**How the pressure was adjusted to set the volume per atom of CoPtO2 (R-3m)**

In this example we wanted to know at which pressure the volume per atom of CoPtO2 (R-3m) reached 10.00 Å³, within 0.01 Å³. We answered this with PBEsol calculations in SIESTA. We restricted ourselves to 0, 1.5, 3 and 4.5 GPa, because no calculations could be carried out at any other setting.

At 0 GPa, the first calculation gave 10.11 Å³.

At this point the value was too high. We knew that pressure lowers the volume per atom, so we chose 3 GPa as the next setting, on the side that this pointed to. It gave 10.00 Å³.

Since this was close enough to the target of 10.00 Å³, no further runs were needed.